This page records a search for the share of Al replaced by Hg at which the distance to the site's neighbours of AlCu (C2/m) comes to 2.69 Å, with a tolerance of 0.01 Å. All runs use HSE06 in the unnamed code. Only the settings 0, 5, 10 and 20 % are available for runs.

At 5 %, the first value obtained is 2.76 Å.

This is above the target. With only one point, the direction is not yet clear, so we try 0 % next, which gives 2.69 Å. That is within the tolerance, and the search is complete.